The task is to find, among 8 crystals of space group Pmn2_1, a crystal with a minimum optical phonon frequency of 61.0 cm⁻¹, within 2.0 cm⁻¹. We calculate the minimum optical phonon frequency for one candidate after another, with rVV10 in the unnamed code.

Earlier calculations provide the mean nearest-neighbour distance of every candidate, which we collect here.

```
candidate,mean nearest-neighbour distance (Å)
GeSnO2,2.0343
GeSnSe2,2.7156
WMoO6,1.7910
GeSnTe2,2.9120
SnO,2.1666
MoTeSe,2.6467
WSe2,2.5856
GeSnS2,2.5768
```

Among crystals of space group Pmn2_1, a larger mean nearest-neighbour distance has mostly gone together with a lower minimum optical phonon frequency in earlier results. This helps us decide which candidate to try next.

1. The first candidate is SnO, and its minimum optical phonon frequency comes out as 94.4 cm⁻¹.
2. This is too high, so we turn to a crystal with a larger mean nearest-neighbour distance: MoTeSe, whose mean nearest-neighbour distance is 2.6467 Å. It gives 15.8 cm⁻¹.
3. This is too low, so we turn to a crystal with a smaller mean nearest-neighbour distance: GeSnS2, whose mean nearest-neighbour distance is 2.5768 Å. It gives 40.3 cm⁻¹.

At this point the search has found no crystal that fits. The wanted mean nearest-neighbour distance should lie between 2.1666 Å and 2.5768 Å, as the results and the guiding rule indicate, and no candidate left to try lies in that range. Across three runs, the closest value was 40.3 cm⁻¹, for GeSnS2.